The question is which of 10 bismuth-doped crystals has a change in volume per atom of 1.7 %, within 0.1 %. The change in volume per atom is calculated with MACE-MPA-0 in MACE 0.3.16, one candidate at a time. Earlier calculations give the distance to the site's neighbours of each candidate, as listed in the table below.

```
candidate   crystal structure                      defect  mean distance to neighbours (Å)
TaNbN2                  P-6m2  Bi-doped, cell of 48 atoms                            2.387
SiGeSn                   P3m1  Bi-doped, cell of 36 atoms                            2.718
ZnHg2Te3                   Cm  Bi-doped, cell of 24 atoms                            2.826
Si2GeN4                P2_1/m  Bi-doped, cell of 28 atoms                            2.094
SiGe4                   I-4m2  Bi-doped, cell of 30 atoms                            2.689
MgZnCd2Te4               Amm2  Bi-doped, cell of 32 atoms                            2.819
ZrO2                 P4_2/nmc  Bi-doped, cell of 24 atoms                            2.270
Sb4Te3Se3                 P-1  Bi-doped, cell of 30 atoms                            3.043
GaN               zinc blende  Bi-doped, cell of 54 atoms                            2.224
ZrTiPb2O6                P4mm  Bi-doped, cell of 40 atoms                            2.320
```

Among bismuth-doped crystals, a larger distance to the site's neighbours has mostly come with a smaller change in volume per atom in earlier results, which guides the selection.

The first candidate is Bi-doped MgZnCd2Te4, with a change in volume per atom of 0.6 %. Since the result is too low, Bi-doped SiGe4 is taken next, with its smaller distance to the site's neighbours of 2.689 Å. It gives 2.5 %. Drawn through the last two results, a straight line meets the target at a distance to the site's neighbours of about 2.744 Å. Nearest among those left is Bi-doped SiGeSn, at 2.718 Å. It yields 1.7 %. This crystal is therefore the one sought, found after three runs.